The question addressed here is which of 14 crystals that contain zinc reaches a minimum direct gap of 3.788 eV, with a tolerance of 0.070 eV. It is answered by calculating the minimum direct gap with MS2 in GPAW, candidate by candidate. The structural parameters on which these values rest were obtained in an earlier relaxation with PBEsol.

The following table lists the candidates together with their mean atomic mass, which is already known.

```
candidate   structure  mean atomic mass (u)
MgZnHgTe3        P3m1                 112.2
ZnGa4CdO8       F-43m                  41.8
MgZnHg2S4        Pmm2                  77.4
MgZn8CdO10       P3m1                  41.0
Zn5CdS6          P3m1                  52.6
K4ZnAsP           R3m                  46.8
CaZnHgTe3        P3m1                 114.8
Zn2CdSnO4          Pm                  53.2
ZnCdSe2         P-4m2                  83.9
ZnSiN2         Pna2_1                  30.4
Zn2SeS           P3m1                  60.4
ZnIn4CdO8       F-43m                  54.6
ZnCdTeSe          R3m                  96.1
Ba2ZnTeO6       Fm-3m                  56.4
```

For crystals that contain zinc, previous results show a tendency for the minimum direct gap to be smaller where the mean atomic mass is higher. This is used to guide the search. For the first candidate, MgZnHg2S4, the calculation yields 0.985 eV. Too low. The search turns to ZnSiN2, whose mean atomic mass of 30.4 u is lower, and finds 3.785 eV. The deviation from the target is within the tolerance, which identifies this crystal as the one sought.